**Search among crystals that contain titanium for a given density of states near the Fermi level**

Target for this search: a density of states near the Fermi level of 0.351 states/eV per atom, within 0.030 states/eV per atom, among 9 crystals that contain titanium. The candidates are calculated one by one with PBE in Quantum ESPRESSO. The candidates and their volume per atom, as obtained in earlier calculations, are as follows.

```
candidate          volume per atom (Å³)
TiCoGe (P-62m)                    13.78
TiTaO4 (Cmmm)                     11.39
TiPbN2 (P-6m2)                    15.47
ZrTi2 (P6/mmm)                    19.39
TiSi2 (fluorite)                  17.53
TiCrN2 (P4/mmm)                    9.25
HfTi3CN3 (R3m)                    10.32
HfTiSiGe (Pmmm)                   16.99
TiAl5CoW (P4/mmm)                 14.70
```

The choice is guided by a trend seen in earlier results for crystals that contain titanium: where the volume per atom is larger, the density of states near the Fermi level is mostly higher as well.

1. The first calculation, for TiSi2, yielded 1.060 states/eV per atom.
2. The result exceeds the target. The next candidate is therefore TiCrN2, whose volume per atom is smaller at 9.25 Å³. Its result was 0.350 states/eV per atom.

TiCrN2 meets the target of 0.351 states/eV per atom, with 0.350 states/eV per atom. The search took two runs.